Which share of Si replaced by Ga gives SiC (R-3m) a maximum gap near the Fermi level of 0.367 eV? A deviation of up to 0.030 eV is accepted. The maximum gap near the Fermi level is calculated with GFN1-xTB in tblite 0.8.0. Calculations can be done for 0, 3.85, 7.14 and 12.5 % and for no other setting.

We start at 7.14 % and get 0.779 eV. That is too high. One run does not show which way to go, so we try 3.85 %. This gives 0.822 eV. That step made the result worse. Going the other way, to 12.5 %, gives 0.373 eV. At 12.5 % we have 0.373 eV, close enough to 0.367 eV. The search ends after three runs.